Among 8 crystals of space group R3m, one with a minimum direct gap of 1.26 eV, within 0.03 eV, is sought. Calculations use rSCAN in GPAW, one candidate per run. Before these calculations, all structures had been relaxed with r2SCAN+D3(BJ). The table below gives the mean atomic mass of every candidate, which is known beforehand.

| candidate | mean atomic mass (u) |
|---|---|
| Ga2SeS | 62.6 |
| GaTe | 98.7 |
| Al2TeSe | 65.1 |
| MoTeS | 85.2 |
| GaInSeS | 73.9 |
| MoS2 | 53.4 |
| Ga2TeSe | 86.5 |
| GaSe | 74.3 |

The choice of candidate follows a trend seen in earlier results for crystals of space group R3m. There, a higher mean atomic mass mostly comes with a smaller minimum direct gap.

1. Ga2TeSe is calculated first. Its minimum direct gap is 0.88 eV.
2. The result is below the target, so the next candidate has a lower mean atomic mass: GaInSeS, at 73.9 u. It gives 1.28 eV.

This crystal meets the target of 1.26 eV within tolerance. The search ends after two runs.